Selecting films that contain oxygen by electron affinity

Which of 12 films that contain oxygen has an electron affinity of 4.710 eV, within 0.100 eV? The electron affinity is calculated with PBEsol in VASP 6.6.1, one candidate at a time.

Known band gap of the candidates, from earlier calculations:

| candidate | crystal structure | film | band gap (eV) |
|---|---|---|---|
| HfSiO4(110) | I4_1/amd | 4.7 Å | 4.0 |
| BaTaSbO6(11-20) | P312 | 8.1 Å | 2.4 |
| ZnBeO2(110) | I-42d | 9.0 Å | 2.7 |
| NaNbO3(10-11) | R-3 | 13.3 Å | 3.8 |
| SrZrO3(100) | Pnma | 5.8 Å | 3.4 |
| ZrO2(100) | P4_2/nmc | 7.2 Å | 3.4 |
| Ag2O(111) | Pn-3m | 13.6 Å | 0.3 |
| Zr2N2O(001) | Pnma | 12.6 Å | 1.1 |
| Sc2BiBrO4(101) | – | 7 Å, O at the surface | 2.8 |
| Al2Ga2SiO8(001) | C2/m | 22.4 Å | 1.8 |
| HfTiO4(001) | – | 7 Å, O at the surface | 3.0 |
| ScInO3(11-20) | P6_3/mmc | 3.4 Å | 2.5 |

The candidates are films that contain oxygen. Earlier results for films that contain oxygen indicate that a larger band gap mostly comes with a smaller electron affinity, and this guides which candidate is tried.

ZrO2(100) comes first and gives 2.470 eV. Below target, so a smaller band gap is needed. Ag2O(111), at 0.3 eV, gives 4.657 eV. This crystal is the one sought, and the search ends after two runs.